**Computational search for a given band gap in crystals of space group P2/m**

The search concerns which of 12 crystals of space group P2/m has a band gap of 0.366 eV to within 0.080 eV. Candidates are evaluated one by one using HSEsol in VASP 6.6.1. The crystal structures had been relaxed beforehand with PBE+D3(BJ). The mean atomic mass of each candidate, known beforehand, is listed below.

| candidate | mean atomic mass (u) |
|---|---|
| ZrHfS4 | 66.3 |
| ZrSnS4 | 56.4 |
| TaVTe4 | 123.7 |
| ZrPtSe4 | 100.4 |
| HfTiS4 | 59.1 |
| ZrHfSe4 | 97.6 |
| HfPtSe4 | 114.9 |
| Al2PBrCl2 | 39.3 |
| ZrTiN2Cl2 | 39.7 |
| Ga4TeSe3 | 80.4 |
| HfVTe4 | 123.3 |
| Sn2SeS3 | 68.8 |

The choice of candidates is guided by earlier results for crystals of space group P2/m, in which those with a higher mean atomic mass mostly show a smaller band gap.

1. Calculation of the first candidate, TaVTe4, gives 0.000 eV.
2. The result lies below the target, and the next candidate is therefore ZrPtSe4, whose mean atomic mass is lower at 100.4 u. A value of 0.320 eV is obtained.

The target of 0.366 eV is thus met by this crystal, and no further candidates were examined.